Among 13 crystals that contain selenium, the search looks for a band gap of 2.3 eV, within 0.1 eV. Each candidate receives its own calculation with r2SCAN+D3(BJ) in GPAW 26.7.0. Before these calculations, a relaxation with PBEsol fixed the crystal structures. Below, the table shows the mean atomic mass of each candidate, available beforehand.

```
candidate	mean atomic mass (u)
Na2Se (antifluorite)	42
Na5InSe2S2 (P2_1)	45
CdHgSeS (P3m1)	106
Mg2Hg2Te3Se (Pm)	114
Zn3HgTe2SeS (P3m1)	95
Zn3TeSe2 (P-3m1)	80
Ga4SeS3 (Pm)	57
Cd3TeSe2 (P-3m1)	104
SrCa3Se4 (Pm-3m)	65
LiAsSe2 (Cc)	60
Cd5TeSe4 (Imm2)	101
NaBiSe2 (R3m)	97
CdSe (zinc blende)	96
```

Earlier results for crystals that contain selenium show that those with a higher mean atomic mass mostly have a smaller band gap. This guides the choice of candidates. NaBiSe2 comes first and gives 1.5 eV. The value is too low, so Zn3TeSe2, with a lower mean atomic mass of 80 u, comes next and gives 0.0 eV. The step to Zn3TeSe2 goes the wrong way despite the rule of thumb. The mean atomic mass guides the search only roughly. Since the value lies below the target, the search picks Na2Se, whose mean atomic mass of 42 u is lower. It gives 2.7 eV. By a linear estimate, the target corresponds to a mean atomic mass of about 48 u. Of the candidates left, Na5InSe2S2 with 45 u comes closest and returns 2.3 eV. The search ends here, after four runs, with this crystal as the answer.